Ru (hcp): thickness of a film with (0001) faces required for a given mean nearest-neighbour distance

The thickness of a film with (0001) faces at which the mean nearest-neighbour distance of Ru (hcp) equals 2.5774 Å, to within 0.0030 Å, is found by calculations in MACE with MACE-MPA-0. Runs can be carried out at 4.3, 8.6, 12.9 and 17.2 Å and at no other setting.

The first run, at 12.9 Å, gives 2.6272 Å. The value lies above the target. With only one run, the direction is unknown, so 8.6 Å is tried next. It yields 2.6083 Å. The last step went the right way but not far enough, so the next run is at 4.3 Å, further on. It gives 2.5792 Å. The result lies within the tolerance, and the search stops here, after three runs.

For reference, the runs are tabulated here in the order in which they were carried out.

| thickness (Å) | mean nearest-neighbour distance (Å) |
|---|---|
| 12.9 | 2.6272 |
| 8.6 | 2.6083 |
| 4.3 | 2.5792 |